# Search among crystals that contain zinc for a crystal with a set density

The question addressed is which of 10 crystals that contain zinc has a density of 5.27 g/cm³, within 0.10 g/cm³. The density is calculated one candidate at a time with PET-OMAD-S+D3(BJ) in UPET. Each candidate is listed below with its mean atomic mass, which was known beforehand.

```
candidate,mean atomic mass (u)
CdZnS2 (R3m),60.5
Mg3Zn5S8 (Pm),41.0
ZnHgTeSe (P3m1),118.1
Zn6TeSe3S2 (P3m1),68.4
ZnBeO2 (P3m1),26.6
Cu2ZnSnSe4 (I-42m),78.4
ZnCdHgS3 (Imm2),79.1
MgZnCl4 (P2/m),38.6
Zn5TeSeS3 (Imm2),63.0
Zn4PbSe5 (R3m),86.4
```

For crystals that contain zinc, it is known from earlier results that a higher mean atomic mass mostly goes with a higher density. Candidates are chosen with this in mind.

A first calculation was made for CdZnS2, giving 4.72 g/cm³.

The value is too low. The search moves to a higher mean atomic mass. For Cu2ZnSnSe4, with 78.4 u, the result is 5.95 g/cm³.

According to a straight line through the last two results, a mean atomic mass of about 68.5 u is needed. The nearest remaining candidate, Zn6TeSe3S2 (68.4 u), gave 5.29 g/cm³.

The target of 5.27 g/cm³ is met by this crystal, so the search is ended here.